Among 17 crystals of space group Imm2, which one reaches a maximum zone-centre phonon frequency without LO shift of 295.85 cm⁻¹ within 20.00 cm⁻¹? MACE-MPA-0 calculations in MACE test one candidate at a time. Known values of the mean atomic mass for all candidates:

```
candidate   mean atomic mass (u)
TiAl2Ru2W                  81.30
Al2InSb3                   89.01
Ga3Sb2P                    80.61
NiIrRuSi6                  57.83
HfTa2V2C5                  70.23
NaLaTi2O6                  35.36
BaSn2PbO6                  67.79
CoNi2Cu4                   61.50
CoIrRu                    117.41
LaSmPt2Rh2                147.54
HfNb2VSi8                  53.33
Mg2Zn2CdO5                 37.18
RbLaPdO3                   63.13
Al2CoPt2                  100.61
GaSbTe2Se                 105.13
ZrSi4SnC4                  37.03
NbPtSe2S2                  85.01
```

The search is guided by a trend seen in earlier results for crystals of space group Imm2: where the mean atomic mass is higher, the maximum zone-centre phonon frequency without LO shift is mostly lower.

1. The first candidate is Mg2Zn2CdO5, with a maximum zone-centre phonon frequency without LO shift of 563.09 cm⁻¹.
2. Too high, so the search moves to a higher mean atomic mass. The choice is Ga3Sb2P, with 80.61 u, which gives 337.49 cm⁻¹.
3. Drawing a straight line through the last two results gives a mean atomic mass of about 88.63 u. Al2InSb3, with 89.01 u, lies nearest and yields 285.93 cm⁻¹.

Its result meets the target of 295.85 cm⁻¹ within the tolerance, and the search among the crystals ends.